The task is to find the biaxial strain in the (001) plane that puts the mean nearest-neighbour distance of GaAlSb2 (P-4m2) at 2.657 Å, with a tolerance of 0.001 Å. We calculate with PBEsol, using VASP. The available settings are 0, +0.75, +1.5 and +2.25 %. There are no runs at any other setting.

The first calculation, at +2.25 %, yields 2.678 Å. Current value: too high. The physics says that stretching a crystal usually moves its atoms apart, so the next setting is +0.75 %, and it yields 2.664 Å. A linear estimate from the last two runs gives about 0.00 %. The closest available setting is 0 %, and it gives 2.656 Å. That is within the tolerance, so the search stops here.